## Solving for the biaxial strain in the (100) plane at which ZnCoPt2O4 (P2/m) reaches a target mean nearest-neighbour distance

We seek the biaxial strain in the (100) plane at which ZnCoPt2O4 (P2/m) has a mean nearest-neighbour distance of 1.922 Å, within 0.001 Å. The calculations use PET-MAD-S 1.6 in UPET. Only the following settings can be computed: -3, -2, -1 and 0 %.

First run: at -3 %, the value is 1.901 Å. The value so far is too low. We know that stretching a crystal usually moves its atoms apart. The next setting is therefore -1 %. It gives 1.915 Å.

A linear estimate puts the target at about 0.0 %. The closest setting we can use is 0 %. This yields 1.922 Å. This is within the tolerance. The search ends.